The target is a volume per atom of 8.00 Å³ for FeH2O2 (P-3m1), within 0.01 Å³. I varied the biaxial strain in the (0001) plane and calculated each setting with rev-vdW-DF2 in VASP 6.6.1. I can only run it at -0.8, 0, +0.8 and +1.6 %.

At 0 %, the first result is 8.03 Å³. The current value is too high. The relevant fact here is that stretching a crystal usually gives it more volume. Following it, the next setting is -0.8 %. That run gives 7.96 Å³. I ran out of settings to try. The target of 8.00 Å³ is bracketed by -0.8 % and 0 %, which sit next to each other. Neither result is close enough. The best available is 0 %, at 8.03 Å³. Drawing a straight line between the two results, the target would fall at about -0.34 %.